Search among crystals of two elements for a given minimum direct gap

This experiment searches 10 crystals of two elements for a minimum direct gap of 0.39 eV, with a tolerance of 0.09 eV. The minimum direct gap of each candidate is obtained separately with PBE+D4 in CP2K 2026.2. No relaxation was performed at this stage. The structures had already been relaxed with PBE+D3(BJ). The mean atomic mass of each candidate is already known and is listed below.

```
candidate        mean atomic mass (u)
AlCl3 (C2/m)                       33
GaTe (C2/m)                        99
Bi2O3 (Pccn)                       93
GaS (P6_3mc)                       51
GaSe (P6_3/mmc)                    74
As2O3 (Pccn)                       40
Sb2O3 (Pccn)                       58
Tl2O (R-3m)                       142
P2O3 (Pccn)                        22
GaSe (R3m)                         74
```

For crystals of two elements, previous results show that the minimum direct gap is mostly smaller where the mean atomic mass is higher. The next candidate is chosen with this in mind.

GaTe is calculated first, giving a minimum direct gap of 0.78 eV. This is too high, so a crystal with a higher mean atomic mass is taken next: Tl2O, with 142 u. It gives 0.36 eV. The result matches the target of 0.39 eV, so this crystal is the one looked for, found after two runs.